I sought, among 13 crystals of space group P1 that contain phosphorus, a crystal with an effective electron mass of 0.324 mₑ within 0.030 mₑ. The effective electron mass was computed with PBEsol in Quantum ESPRESSO, one candidate at a time. For each candidate I already have the band gap from previous calculations, which the following table lists.

| candidate | band gap (eV) |
|---|---|
| BPSO3 | 4.75 |
| AlGa3In8P12 | 0.82 |
| AlIn4SbAsP3 | 0.54 |
| BPO4 | 5.48 |
| Ga6In2SbAsP6 | 0.62 |
| GaInP2N4O2 | 3.05 |
| Al3Ga2InAs3P3 | 1.04 |
| Al6Ga4In2As3P9 | 1.24 |
| Al4In6SbAs8P | 0.38 |
| GaIn5As2P4 | 0.36 |
| BPS3O | 2.51 |
| AlGaIn4P6 | 0.97 |
| Mg3ZnSi4P8 | 1.53 |

For crystals of space group P1 that contain phosphorus, previous results indicate that the effective electron mass is mostly larger when the band gap is larger. This tells me which candidate to take next.

1. The search starts with BPS3O. Its effective electron mass is 0.596 mₑ.
2. As the value is too high, I went on to Al6Ga4In2As3P9, whose band gap of 1.24 eV is smaller. The calculation gives 0.335 mₑ.

That matches the target of 0.324 mₑ, and the search among the crystals is complete.